Which of these 11 crystals of four elements has a minimum direct gap of 0.646 eV, within 0.080 eV? Each candidate is calculated in turn, with r2SCAN in GPAW. Earlier calculations give the volume per atom of each candidate:

```
candidate           volume per atom (Å³)
Zn2SiGeP4 (Pc)                      19.4
TiPbSO2 (P4/mmm)                    15.4
Al2CuAgO4 (P-6m2)                   10.5
InCd2CuS4 (I-42m)                   23.2
Ba2MgWO6 (Fm-3m)                    13.4
AlInTlAs3 (Cm)                      27.0
BaCaFeH6 (F-43m)                    11.7
CaZn6CdS8 (P-42m)                   21.4
SrCa3Zn2As4 (Amm2)                  29.2
SrCaPCl (P4/mmm)                    27.2
Si4Ge6SnPb (Pm)                     24.0
```

Earlier data on crystals of four elements help here. Those with a larger volume per atom tend to have a smaller minimum direct gap. So the volume per atom points to the next candidate. The first candidate is Zn2SiGeP4. Its minimum direct gap comes out at 1.619 eV. The last result is too high. So a crystal with a larger volume per atom is next: Si4Ge6SnPb, with 24.0 Å³. It gives 0.444 eV. The last two results define a straight line. It meets the target near a volume per atom of 23.2 Å³. Closest left: InCd2CuS4, at 23.2 Å³, giving 0.582 eV. This is the crystal that was sought.